The aim is to identify, among 15 crystals that contain germanium, one whose minimum direct gap equals 1.026 eV within 0.100 eV. Each candidate is calculated separately in VASP 6.6.1 using PBEsol. The table below shows the formation energy of each candidate, as obtained in earlier calculations.

| candidate | structure | formation energy (eV/atom) |
|---|---|---|
| ZrGe5Pb4 | I-4 | 0.35 |
| ZrGePbO6 | P2 | -1.79 |
| HfTiGe2O8 | C222 | -2.52 |
| Si2GeSnO8 | P1 | -2.20 |
| Si7Ge | R-3m | 0.01 |
| SiGe2 | P-3m1 | 0.01 |
| Cd2SiGeO6 | R-3 | -1.73 |
| HfSiGe2O8 | Cmm2 | -2.41 |
| CsGeI2Br | Pmm2 | -1.10 |
| CsRbGe2Cl6 | Pm | -1.36 |
| Mg2GeSnP4 | I-4 | -0.29 |
| BaSrHfGeO6 | F-43m | -2.95 |
| WSiGe2O8 | P3 | -1.92 |
| RbGeI2Br | Cm | -1.03 |
| Zn3In2GeO8 | Cm | -1.61 |

In earlier results for crystals that contain germanium, those with a higher formation energy have, for the most part, a smaller minimum direct gap. The selection of candidates takes this into account. The first candidate is CsGeI2Br, whose minimum direct gap comes out as 0.537 eV. With the value too low, Zn3In2GeO8 is chosen next for its lower formation energy of -1.61 eV/atom. The calculation returns 0.945 eV. The result is within the tolerance, and the search ends with this crystal.